The aim is to find the biaxial strain in the (010) plane at which ZnBeTeSe (Pmm2) has a band gap of 1.91 eV, to within 0.02 eV. Calculations use HSE06 in VASP. Structures were taken from an earlier relaxation with r2SCAN. Runs are possible only at -3, -2, -1 and 0 %.

A first calculation at 0 % yields 2.34 eV. The starting setting was at the edge of the range, and its value is too high. So the search can only move one way. Next is -1 %, with a result of 2.23 eV.

We go further in the same direction, to -3 %. The result is 1.92 eV. That is close enough to 1.91 eV. No further runs are needed.